# Screening crystals that contain magnesium for a chosen band gap

This search covers 11 crystals that contain magnesium. The target is a band gap of 1.411 eV, within 0.100 eV, and each candidate gets its own r2SCAN+rVV10 run in the unnamed plane-wave code. The table lists the formation energy of each candidate from earlier calculations.

```
candidate	structure	formation energy (eV/atom)
MgCo2O4	Cmcm	-1.7728
MgO	P4/nmm	-2.4919
MgSn3O4	P4mm	-1.6752
MgSiO3	Cmcm	-2.8958
Mg2Cd4Se5S	P3m1	-0.9809
Mg2CdHg2Te5	C222_1	-0.5656
MgZn4O5	I-4m2	-1.8978
MgAlGaO4	Imma	-2.8603
Mg2ZnCd3Se5S	P3m1	-0.9754
MgZn5Te3Se3	P3m1	-0.7059
Mg4Zn3O7	C2/m	-2.4122
```

For crystals that contain magnesium, those with a higher formation energy mostly have a smaller band gap. We use this to choose the next candidate.

First candidate: MgZn5Te3Se3, with 1.159 eV. The value is below the target. We move to a lower formation energy and try Mg2ZnCd3Se5S (-0.9754 eV/atom), which gives 1.431 eV. That matches 1.411 eV. The search ends after two runs.